Among 12 crystals of space group Pm, one is sought whose volume per atom equals 11.16 Å³ within 0.80 Å³. The candidates are calculated one after the other with MACE-MPA-0 in MACE.

The mean atomic mass is known for every candidate and is given in the following table.

| candidate | mean atomic mass (u) |
|---|---|
| Cd8Te5Se3 | 110.89 |
| Co3IrSi4 | 60.17 |
| Pd2PtIrGe4 | 111.33 |
| Ga7InAs8 | 75.14 |
| MgHfFe2Re2 | 114.48 |
| Ti4CoNi3Si4 | 44.90 |
| AlCd2Pd | 89.56 |
| Ti4Ni2PdPtSi4 | 60.22 |
| GdYH2O4 | 39.02 |
| AlIn3Sb3As | 101.46 |
| Si5Sn | 43.19 |
| Mg6ScAl2GaO12 | 23.02 |

Among crystals of space group Pm, a higher mean atomic mass has in earlier results mostly gone with a larger volume per atom, and the search is guided accordingly.

1. The first crystal calculated is AlCd2Pd, with a result of 19.34 Å³.
2. As the value exceeds the target, the next candidate should have a lower mean atomic mass. This is Co3IrSi4, at 60.17 u, which gives 12.41 Å³.
3. To lower the result, the search moves to a lower mean atomic mass: Ti4CoNi3Si4, with 44.90 u, gives 13.22 Å³.
4. The value for Ti4CoNi3Si4 departs from the target, contrary to expectation from the mean atomic mass. Other factors evidently play a part. The search proceeds. To lower the result, the search moves to a lower mean atomic mass: GdYH2O4, with 39.02 u, gives 11.65 Å³.

The result matches the target of 11.16 Å³ within the tolerance, so this crystal is the one looked for, found after four runs.